For GaN (wurtzite), we ask which biaxial strain in the (11-20) plane gives a mean nearest-neighbour distance of 1.9442 Å, with a tolerance of 0.0008 Å, and answer it with PET-MAD-S 1.6+D3(BJ) runs in UPET. Runs can be performed at 0, +0.8, +1.6 and +2.4 %, but not at any intermediate setting.

Starting at 0 %, we obtain 1.9394 Å. The result so far is too low. Since stretching a crystal usually moves its atoms apart, we move to +1.6 %, which gives 1.9495 Å. A straight line through the last two runs reaches the target at about +0.76 %. The nearest available setting, +0.8 %, gives 1.9445 Å. The result falls within the tolerance, and no further runs are needed.